The question here is the biaxial strain in its plane at which the ionisation energy of Sb2Te3 (single layer) comes to 4.569 eV, within 0.030 eV. It is answered by calculations with PBEsol in GPAW. Calculations can be done at -3, -1.5, 0, +1.5 and +3 % and at no other setting.

The search begins at 0 %, with a result of 4.946 eV.

This is too high, and one run does not show which way to go, so a second run is made at -1.5 %. It gives 4.755 eV.

A straight line through the two latest results crosses the target near -3.0 %. The closest available setting is -3 %, and it yields 4.551 eV.

With this value the target of 4.569 eV is met, and no further run is needed.